For CsCl (CsCl type), the biaxial strain in the (110) plane is sought at which the band gap comes to 5.17 eV within 0.01 eV. The runs use PBE in SIESTA. Calculations are available only at the following settings: -0.75, 0, +0.75 and +1.5 %.

A first run is made at 0 %. It gives 5.22 eV.
Since the value is too high and its trend unknown, a second run is made at -0.75 %. It yields 5.25 eV.
The last two runs, joined by a straight line, meet the target at about +1.25 %. The run at +1.5 %, the nearest available, gives 5.11 eV.
A straight line through the last two runs reaches the target at about +0.54 %. The nearest available setting, +0.75 %, gives 5.17 eV.
The value falls inside the tolerance around the target, 5.17 eV, and the search ends.

The table lists each of these runs in sequence.

```
strain (%)	band gap (eV)
0	5.22
-0.75	5.25
1.5	5.11
0.75	5.17
```